The question here is at which pressure the mean nearest-neighbour distance of Cd (hcp) reaches 2.943 Å, within 0.004 Å, and we answer it with PBEsol calculations in VASP. Only the settings 0, 2, 4 and 6 GPa are available for runs, so the search is limited to these.

At 0 GPa, the first calculation yields 2.969 Å.

Our current value is too high. Physics points the way here: pressure usually brings the atoms closer together. Following that, we moved to 2 GPa and obtained 2.951 Å.

The change was in the right direction but not large enough, so the next run at 4 GPa goes further and gives 2.931 Å.

We have to stop here without a match. The settings 2 GPa and 4 GPa sit next to each other, and their results bracket the target of 2.943 Å, but both miss it by more than the tolerance allows. The better one is 2 GPa, at 2.951 Å, and a straight line between them crosses the target near 2.8 GPa.

The table below lists every run described above, in the order they were carried out.

| pressure (GPa) | mean nearest-neighbour distance (Å) |
|---|---|
| 0 | 2.969 |
| 2 | 2.951 |
| 4 | 2.931 |